**Selection of crystals of space group Cm by formation energy**

Among 9 crystals of space group Cm, one is sought whose formation energy equals -2.7428 eV/atom, to within 0.1000 eV/atom. Candidates are calculated one after another with LDA, using the unnamed plane-wave code. For each candidate the mean nearest-neighbour distance is known from prior calculations, as set out below.

| candidate | mean nearest-neighbour distance (Å) |
|---|---|
| ZnBe5O6 | 1.6469 |
| GaAlAs2 | 2.4270 |
| Ga6As3P2N | 2.2252 |
| Li3PSeS3 | 2.1856 |
| Ga3B3Sb5As | 2.2867 |
| Si6Ge5C5 | 1.9641 |
| Pd3PtSi2Ge2 | 2.4312 |
| ScAlGaInO6 | 1.8949 |
| GaAlN2 | 1.8911 |

For crystals of space group Cm, the mean nearest-neighbour distance and the formation energy have been found to rise together in most cases, which informs the selection of the next candidate.

For Si6Ge5C5, the first candidate, the formation energy is found to be 0.4610 eV/atom. Since the value exceeds the target, the search turns to a crystal with a smaller mean nearest-neighbour distance, namely ZnBe5O6 (1.6469 Å). The result is -2.7800 eV/atom. The result matches the target of -2.7428 eV/atom, so this crystal is the one sought, found after two runs.